Finding the thickness of a film with (11-20) faces at which NbN (WC type) reaches a target density of states near the Fermi level

We sought the thickness of a film with (11-20) faces at which the density of states near the Fermi level of NbN (WC type) reaches 0.602 states/eV per atom, within 0.020 states/eV per atom, using PBEsol calculations in ABINIT. Runs can be carried out only at 4.4, 5.9, 7.3 and 8.8 Å, with no intermediate settings.

At 8.8 Å, the initial run returns 0.548 states/eV per atom.

With the first run placed at one end of the range of settings and its result too low, all remaining candidates lie on a single side. Among them, 5.9 Å comes next, and it gives 0.606 states/eV per atom.

The value is within the tolerance, which ends the search.